Here there are 11 crystals of space group R3m, and the goal is the one whose maximum zone-centre phonon frequency without LO shift comes to 638.0 cm⁻¹, within 10.0 cm⁻¹. Each candidate is calculated separately with MACE-MPA-0, using MACE. Here is the bulk modulus for each candidate, taken from earlier calculations:

\begin{tabular}{lr}
\hline
candidate & bulk modulus (GPa) \\
\hline
Y2Sc2AlN5 & 184.9 \\
ZnGaIn3CdO8 & 132.5 \\
Li4CdAu2Sn & 51.5 \\
In4As3P & 56.5 \\
YSc2Al2As5 & 79.7 \\
TiSiC2 & 158.4 \\
Ga3In4As5P2 & 55.4 \\
HfTi2V2N5 & 239.1 \\
Al4AsP3 & 93.6 \\
Co2Ni2PtSi10 & 172.0 \\
AlGa4P5 & 82.9 \\
\hline
\end{tabular}

We lean on earlier results for crystals of space group R3m here, which show that those with a higher bulk modulus mostly also have a higher maximum zone-centre phonon frequency without LO shift. First up is Li4CdAu2Sn, which gives 339.4 cm⁻¹. Since that is too low, Y2Sc2AlN5, with a higher bulk modulus of 184.9 GPa, is next. Result: 631.7 cm⁻¹. This is the one we wanted, and the search ends after two runs.